Which biaxial strain in the (100) plane brings the lattice thermal conductivity at 300 K of AlB2N3 (I-4m2) to 150 W/(m K), give or take 2 W/(m K)? The answer comes from PET-OMat-S calculations in UPET. Results are available for -1, -0.5, 0, +0.5 and +1 %, and nowhere in between.

A first calculation at -0.5 % yields 172 W/(m K). This is too high, and one run does not show which way to go, so a second run follows at -1 %. It gives 182 W/(m K). Following a straight line through the last two points, the target should be reached near +0.60 %. At +0.5 %, the closest available setting, the result is 150 W/(m K). Since this lies within the tolerance of the target, no further runs are needed.

All runs from the description above are collected here in the order of execution.

```json
[
  {"strain (%)": -0.5, "lattice thermal conductivity at 300 K (W/(m K))": 172},
  {"strain (%)": -1, "lattice thermal conductivity at 300 K (W/(m K))": 182},
  {"strain (%)": 0.5, "lattice thermal conductivity at 300 K (W/(m K))": 150}
]
```